We determine the strain along [001] under uniaxial stress at which Zr3As4 (I-43d) has a volume per atom of 19.255 Å³. The tolerance is 0.010 Å³. Calculations use r2SCAN as implemented in VASP. Calculations are available only at -2.4, -1.6, -0.8 and 0 %.

The first run, at 0 %, gives 19.458 Å³.

The current result is too high. It is known that stretching a crystal usually gives it more volume. This points to −0.8 %, which yields 19.385 Å³.

A straight line through the last two runs reaches the target near −2.22 %. The nearest available setting is −2.4 %. It gives 19.250 Å³.

It matches 19.255 Å³ within the tolerance. The search ends after three runs.